Screening of crystals that contain sulfur for a set minimum direct gap

The aim is to find, among 11 crystals that contain sulfur, one with a minimum direct gap of 0.58 eV, within 0.08 eV. Candidates are calculated one at a time with rSCAN in VASP 6.6.1. All calculations start from structures relaxed with PBE. The mean atomic mass of each candidate is already known and is listed below.

```
candidate	structure	mean atomic mass (u)
MgCdSeS	R3m	61.9
CdPbS2	Pmn2_1	95.9
Y2Se2S	P-6m2	73.6
Cd4HgTe3S2	Cm	109.7
Pb6Te2SeS3	P2/m	139.5
HgPb2S3	P-3m1	118.5
ZnS	P3m1	48.7
Zn3HgTeSe2S	Pm	89.3
ZrTiS4	P-4m2	44.6
CdS	zinc blende	72.2
LiGaSeS	I2_12_12_1	46.9
```

Guiding the choice here is a trend from earlier results for crystals that contain sulfur, in which a higher mean atomic mass mostly comes with a smaller minimum direct gap.

The first candidate is MgCdSeS, with a minimum direct gap of 1.64 eV. CdPbS2 follows, as its mean atomic mass of 95.9 u is higher and the last result was too high. The result is 1.91 eV. Contrary to the rule of thumb, the value for CdPbS2 is further from the target, so more than mean atomic mass matters. The search proceeds. Since the result is too high, Pb6Te2SeS3 is chosen for its higher mean atomic mass (139.5 u). It gives 0.51 eV. This is within the tolerance of the target, so this crystal is the one sought.